### A wanted density among crystals with the rutile structure

Which of 10 crystals with the rutile structure has a density of 3.137 g/cm³, within 0.400 g/cm³? This is found by calculations with PBEsol in Quantum ESPRESSO, one candidate at a time.

The table below gives the known mean atomic mass of every candidate.

| candidate | mean atomic mass (u) |
|---|---|
| SiS2 | 31 |
| MgC2 | 16 |
| ZrO2 | 41 |
| OsO2 | 74 |
| OsSe2 | 116 |
| CaH2 | 14 |
| SnF2 | 52 |
| PbI2 | 154 |
| AuO2 | 76 |
| Hf2N | 124 |

Among crystals with the rutile structure, a higher mean atomic mass has mostly been found together with a higher density. The choice of candidates is guided by this. A first calculation is made for SnF2. It gives 4.582 g/cm³. The result is too high. A lower mean atomic mass is therefore sought. SiS2 is chosen (31 u), and it gives 2.982 g/cm³. The target of 3.137 g/cm³ is met by this crystal. The search stops here.